Searching crystals that contain germanium for a wanted shear modulus

We looked for a crystal among 9 crystals that contain germanium whose shear modulus is 83.5 GPa, within 2.0 GPa, calculating one candidate at a time using PET-OMat-S in UPET.

The mean nearest-neighbour distance of each candidate is known from earlier calculations and listed below.

\begin{tabular}{lrr}
\hline
candidate & structure & mean nearest-neighbour distance (Å) \\
\hline
Si5Ge2C3 & I-4m2 & 2.064 \\
Cs2GePbI6 & P4/mmm & 3.303 \\
Ni3PtSiGe & P3m1 & 2.407 \\
TiPdGe & half-Heusler & 2.580 \\
SrHfRu2Ge2 & Pmn2\_1 & 2.629 \\
Mo6SiGe & F4\_132 & 2.538 \\
LaMg2Ge2 & P-3m1 & 2.831 \\
Zn3Ni3Ge2 & Pm & 2.548 \\
Si6GeSnC4 & Cm & 2.012 \\
\hline
\end{tabular}

For crystals that contain germanium, previous calculations suggest a simple rule: where the mean nearest-neighbour distance is larger, the shear modulus is mostly lower. The next candidate is picked accordingly.

First in line is SrHfRu2Ge2. Its shear modulus is 41.4 GPa. Below the target, so the search turns to a smaller mean nearest-neighbour distance. For Si5Ge2C3, with a mean nearest-neighbour distance of 2.064 Å, the result is 40.2 GPa. Contrary to the rule of thumb, Si5Ge2C3 took the value further from the target. The mean nearest-neighbour distance is evidently not the only factor, so the search carries on. Since the value is too low, the next candidate should have a smaller mean nearest-neighbour distance. That is Si6GeSnC4, at 2.012 Å, and it yields 82.7 GPa. So this is the crystal we were after, and no further candidates need checking.